Calculations with PBEsol in VASP were used to determine at which strain along [1-100] under uniaxial stress the volume per atom of SiSn (wurtzite) came to 26.818 Å³, within 0.030 Å³. Only the settings -1, 0, +1 and +2 % were available for the runs.

The search began at +1 %, which gave 27.058 Å³. The result up to this point had been too high. As stretching a crystal usually gives it more volume, 0 % lay on the side that should correct this, and it gave 26.905 Å³. Drawing a straight line through the last two results placed the target near −0.6 %. The closest setting available was −1 %, and it gave 26.752 Å³. For −1 % and 0 %, two neighbouring settings, the results enclosed the target of 26.818 Å³ without either coming within the tolerance. I therefore recorded −1 % as the closest, with 26.752 Å³. Along a straight line between the two results, the target was reached at about −0.6 %.